### Setting the density of VWN2 (Pmm2) by adjustment of the pressure

At what pressure does the density of VWN2 (Pmm2) come to 11.944 g/cm³, within a tolerance of 0.020 g/cm³? This is settled by calculations at the PET-MAD-S 1.6 level in UPET. Calculations are, however, available only at 0, 2.5, 5 and 10 GPa, so the answer must be drawn from these settings alone.

We begin at 2.5 GPa, which gives 11.690 g/cm³. Because pressure raises the density, a value that is too low indicates which side of the range to explore. The next run, at 10 GPa, yields 11.952 g/cm³. As this is within the tolerance of the target, the search is complete, having required two runs in all. Interpolation indicates that exactly 11.944 g/cm³ lies at about 9.77 GPa.